Among 12 crystals of four elements, I looked for one with a formation energy of -2.891 eV/atom, within 0.100 eV/atom. I calculated the formation energy with PBEsol in VASP, one candidate at a time. Earlier calculations give the mean nearest-neighbour distance for all candidates. I list them below.

```
candidate   structure  mean nearest-neighbour distance (Å)
ZrTi2TaO8        Cmm2                                1.979
NbAlCoIr         P4mm                                2.540
Mn2GaAgTe4      I-42m                                2.665
MgZnCd2Te4         Cm                                2.720
RbKMn2O3         R-3m                                2.186
Nb2Co2SiGe      P-4m2                                2.422
Pd2Pt2SiGe       Pmmm                                2.462
Zr2Hf4CN5          Cm                                2.242
MgZnGeO4           Cm                                1.814
Al2BSbAs2        P3m1                                2.361
LiCdPtSn        F-43m                                2.818
Ba2CaB2O6        C2/m                                1.723
```

For crystals of four elements, the earlier data suggest a pattern: the mean nearest-neighbour distance and the formation energy mostly rise together. So when I needed a higher formation energy, I looked at candidates with a larger mean nearest-neighbour distance.

I started with Pd2Pt2SiGe, whose formation energy came out as -0.573 eV/atom. The result was above the target, so the next run was Ba2CaB2O6, with its smaller mean nearest-neighbour distance of 1.723 Å. It gave -2.932 eV/atom. That matches the target of -2.891 eV/atom within the tolerance, which makes this crystal the one sought. The search took two runs.